LAK calculations in VASP 6.6.1 are used to find the pressure at which the density of Ta4PtSnC4 (P3m1) equals 11.36 g/cm³ to within 0.01 g/cm³. Runs are available at 0, 1.5, 3 and 4.5 GPa and at no other settings.

A first calculation at 1.5 GPa returns 11.16 g/cm³. The value obtained so far is too low. Since pressure raises the density, the next run uses 4.5 GPa, which gives 11.35 g/cm³. With this result inside the tolerance, we stop after two runs.